In this exercise we search among 16 crystals of space group R3 for one whose density is 7.9 g/cm³ within 0.3 g/cm³. Each candidate is calculated in turn with PBE in GPAW.

For each candidate we already know the mean atomic mass, as shown in the following table.

| candidate | mean atomic mass (u) |
|---|---|
| Ni3RuSn4 | 94.0 |
| Al8AsP7 | 31.7 |
| Al2Te3 | 87.4 |
| LaYCr2O6 | 42.8 |
| AlFeBi2O6 | 59.7 |
| Ca2ZrHfS6 | 54.2 |
| Mn3FeGe4 | 63.9 |
| CrFe3O6 | 31.6 |
| Co3PO4F3 | 29.9 |
| Al4Pt3Rh | 99.5 |
| Cu6Hg3As4S12 | 66.7 |
| Na2NbPS6 | 36.2 |
| MgZnSiGeO6 | 28.6 |
| Y3TiO6 | 41.1 |
| Li2TiWO6 | 34.2 |
| Y3ScO6 | 40.8 |

Earlier results give a useful hint here. For crystals of space group R3, a higher mean atomic mass mostly goes together with a higher density, so we can use the mean atomic mass of each candidate to guide the choice. Beginning with Co3PO4F3, we find 3.3 g/cm³. Since the result is too low, we choose Mn3FeGe4, whose mean atomic mass of 63.9 u is higher. The calculation gives 8.0 g/cm³. The result meets the condition, so this is the crystal sought, found after two runs.